## Choosing the number of layers that gives SbBr3 (R-3) a target minimum direct gap

Here is a search problem. For SbBr3 (R-3), at which number of layers does the minimum direct gap come to 2.762 eV within 0.020 eV? The runs use LDA in CP2K 2026.2. All crystal structures were first relaxed with r2SCAN+D3(BJ), and the calculations were then done on those structures. Only the settings 1, 2, 3 and 4 layers are open to us, so we work with these.

We start at 4 layers. The result is 2.590 eV.

We began at one end of the range and got a value below the target. The search can only continue in one direction now. Trying 2 layers gives 2.772 eV.

The result falls within the tolerance, so the search is finished after two runs.